Screening crystals that contain silicon by volume per atom

Here we go through 9 crystals that contain silicon, calculating the volume per atom of one at a time with MACE-MPA-0 in MACE, until one reaches 9.36 Å³ within 0.30 Å³.

Each candidate's mean atomic mass is available in advance, as listed below.

```
candidate    structure  mean atomic mass (u)
Si2GeC5             Cm                    24
Y2Re4SiGeC2       Amm2                   105
BeSiCO            Amm2                    16
NiSi              Cmmm                    43
Pt2SiGe             Cm                   123
HfSi4Ge3O16         P1                    32
HfPtSi            Pnma                   134
HfTi7Si8            Pm                    46
Si3Sn3Pb4           Cm                   127
```

The choice is guided by a trend seen in earlier results for crystals that contain silicon: a higher mean atomic mass mostly means a larger volume per atom. We start with Y2Re4SiGeC2, which gives 15.96 Å³. We need a lower value, so we choose HfTi7Si8 with its lower mean atomic mass of 46 u. It gives 15.07 Å³. This is too high, so we go to a crystal with a lower mean atomic mass: BeSiCO, whose mean atomic mass is 16 u. It gives 9.36 Å³. This crystal meets the target of 9.36 Å³, so the search stops after three runs.